The aim here is to find the biaxial strain in the (0001) plane at which the maximum zone-centre phonon frequency without LO shift of Ba2NF (P-3m1) reaches 399 cm⁻¹, within 2 cm⁻¹. Calculations with PBE in Quantum ESPRESSO provide the answer. Because runs can only be performed at 0, +1.5, +3 and +4.5 %, the question comes down to choosing among these settings.

At 0 %, the opening run comes out at 410 cm⁻¹. The search began at the edge of the range, where the result turned out too high. That narrowed the options to settings on one side only, and the following run, with +3 %, gives 385 cm⁻¹. A straight line through the last two runs reaches the target at about +1.3 %. The nearest available setting is +1.5 %, which gives 398 cm⁻¹. That is within the tolerance, so the search ends there, after three runs.

The table below lists every run described above, in the order in which it was carried out.

| strain (%) | max. phonon at Γ, no LO shift (cm⁻¹) |
|---|---|
| 0 | 410 |
| 3 | 385 |
| 1.5 | 398 |